**Finding the biaxial strain in the (001) plane that gives LaScTa2O8 (Cm) a chosen band gap**

At what biaxial strain in the (001) plane does the band gap of LaScTa2O8 (Cm) reach 3.253 eV, within 0.010 eV? We answer this with calculations using PBEsol in VASP. Only the following settings are available for runs: -1, 0, +1 and +2 %.

A first calculation at +2 % yields 3.197 eV. An initial calculation at the limit of the range gave a value below the target. Only settings in one direction are therefore left, and 0 % follows with 3.334 eV.

If the value changes linearly, the target lies at about +1.2 %. So we take +1 %, the nearest setting, and find 3.257 eV. Since this is within the tolerance, the search is finished after three runs.

For reference, all runs are collected in the following table in the order they were made.

\begin{tabular}{lr}
\hline
strain (\%) & band gap (eV) \\
\hline
2 & 3.197 \\
0 & 3.334 \\
1 & 3.257 \\
\hline
\end{tabular}